The goal is a volume per atom of 13.714 Å³, within 0.020 Å³, for AlRu (CsCl type). The setting to adjust is the strain along [110] under uniaxial stress, and each run uses PBE in the unnamed code. Runs can only be set up at the following settings: -2.4, -1.2, 0, +1.2 and +2.4 %.

We start at 0 % and obtain 13.550 Å³.

So far the result is too low, and it is known that stretching a crystal usually gives it more volume. The search therefore continues with +2.4 % and obtains 13.710 Å³.

Since this is within the tolerance, no further runs are needed. In total the search took two runs.